## The volume per atom of HfW3Mo2N6 (P-3m1) as a function of pressure

Using PBEsol in VASP 6.6.1, we look for the pressure at which HfW3Mo2N6 (P-3m1) reaches a volume per atom of 9.95 Å³, allowing a deviation of 0.02 Å³. It is worth keeping in mind that the runs are limited to a fixed set of settings, namely 0, 4, 8 and 16 GPa.

At 4 GPa, the starting point, the result is 10.04 Å³. As pressure lowers the volume per atom, and the present value is too high, the search moves towards 16 GPa. With this setting we obtain 9.75 Å³. Drawing a straight line through the last two results, we expect the target near 7.7 GPa. We run the closest available setting, 8 GPa, and obtain 9.94 Å³. This is within the tolerance of the target, so the search ends here.